Finding the share of In replaced by Hg that gives In4PN3 (Pmm2) a chosen lattice parameter a

For In4PN3 (Pmm2), we want the share of In replaced by Hg that gives a lattice parameter a of 3.5762 Å within 0.0060 Å. Calculations with LDA in SIESTA 5.4.2 settle this. Runs are possible only at the following settings: 0, 6.25, 12.5 and 25 %.

The first run, at 6.25 %, gives 3.5909 Å. Too high so far, and with one point the direction is unknown. The run at 12.5 % gives 3.5752 Å.

The run at 12.5 % gives 3.5752 Å, which meets the target of 3.5762 Å. This took two runs. Interpolation between the runs gives about 12.10 % for exactly 3.5762 Å.